This section records a search among 10 crystals that contain oxygen for one with a density of 4.824 g/cm³, within 0.100 g/cm³. Each candidate was calculated in turn with r2SCAN in VASP 6.6.1.

The mean atomic mass of each candidate is already known and is listed below.

```
candidate                mean atomic mass (u)
MgGe3O7 (C2)                               32
ZrIn2PbO6 (R32)                            62
Y2TaNbO8 (Immm)                            48
YMg2TaO6 (P4/mmm)                          41
Mg4HfTiO8 (P222_1)                         32
Mg5CdO6 (P-6m2)                            27
ZnCdO2 (Cm)                                52
Mg2ZnCdO4 (Pmm2)                           36
Ti2AlAuO6 (P4/mmm)                         42
KWO3 (cubic perovskite)                    54
```

Among crystals that contain oxygen, earlier results show that those with a higher mean atomic mass mostly have a higher density. I used this to guide the choice.

A first run for YMg2TaO6 gives 4.959 g/cm³.

Too high, so I looked for a lower mean atomic mass and took Mg2ZnCdO4 (36 u). The result is 5.751 g/cm³.

Here the result for Mg2ZnCdO4 went against the rule of thumb, away from the target. Since the mean atomic mass does not settle it, the search continues. Since the result is too high, the next candidate has a lower mean atomic mass. I chose MgGe3O7 (32 u), which gives 4.817 g/cm³.

So this is the crystal that the search was meant to find, reached after three runs.